## Adjusting biaxial strain in the (001) plane to set the volume per atom of Nb2VN3 (C2/m)

For Nb2VN3 (C2/m), the biaxial strain in the (001) plane giving a volume per atom of 10.35 Å³, within 0.02 Å³, was sought. The runs used PET-OMat-S in UPET. Runs were available for 0, +1, +2 and +3 %, and only for these.

At 0 %, the starting point, the result was 10.22 Å³.

The value so far was too low. Because stretching a crystal usually gives it more volume, the next run used +1 %, which gave 10.35 Å³. Since this met the target within the tolerance, the search was complete after two runs.